The pressure at which the mean nearest-neighbour distance of ZnNi2Ge (Heusler) attains 2.4577 Å, to within 0.0010 Å, is to be determined. For this purpose, calculations are carried out with r2SCAN using the unnamed plane-wave code. The settings open to calculation are restricted to 0, 1.5, 3 and 6 GPa.

The first run, at 0 GPa, gives 2.4838 Å.
Because the current result is too high and pressure usually brings the atoms closer together, the search proceeds to 1.5 GPa. The value found there is 2.4769 Å.
A straight line drawn through the last two points meets the target at about 5.7 GPa. The next run is carried out at the nearest available setting, 6 GPa, with the result 2.4579 Å.
Since this falls within the tolerance, the search is complete, three runs having been made.